**Biaxial strain in the (001) plane needed for a given electronic permittivity in SiC (zinc blende)**

At which biaxial strain in the (001) plane does SiC (zinc blende) reach an electronic permittivity of 7.114, within 0.009? Runs with PBE in VASP answer this. Runs are possible only at -2.4, -1.2, 0, +1.2 and +2.4 %.

The first calculation, at 0 %, returns 7.003. The value is below target. To find the direction, a second run at −1.2 % gives 6.964. Straight-line estimate: +3.4 %. Next run at +2.4 %, the nearest available, returns 7.120. The target is met within tolerance after three runs. No further runs.